We want the strain along [010] under uniaxial stress at which CoB (Pnma) has a mean nearest-neighbour distance of 1.969 Å. A tolerance of 0.001 Å is allowed. The runs use PBE in VASP. The setting is limited to a fixed set. It can take -2.4, -1.2, 0, +1.2 and +2.4 %, and nothing in between.

The search begins at 0 %, where the value is 1.961 Å.

So far the value is too low. Physics helps here: stretching a crystal usually moves its atoms apart. The next run therefore uses +2.4 % and gives 1.969 Å. The tolerance is met, and no further run is needed.